For HfWN2 (P-6), the share of W replaced by Mo is sought at which the lattice parameter c equals 5.8470 Å to within 0.0030 Å. The runs are done with PBE in VASP. Runs are available only at 0, 33.3, 66.7 and 100 %.

At 0 %, the first result is 5.8559 Å. With the extreme setting, the first result was too high. The search therefore continued on the one remaining side with 33.3 %, which gave 5.8546 Å.

The change was in the right direction but too small. Going further, to 66.7 %, gives 5.8389 Å. The target of 5.8470 Å falls between the results of the neighbouring settings 33.3 % and 66.7 %. No setting lies between them, and neither result is within the tolerance. 33.3 % gives the closest value, 5.8546 Å. Linear interpolation estimates the crossing at about 49 %.

The following table gives every run described above, in order of execution.

```
share replaced (%)   c (Å)
0                   5.8559
33.3                5.8546
66.7                5.8389
```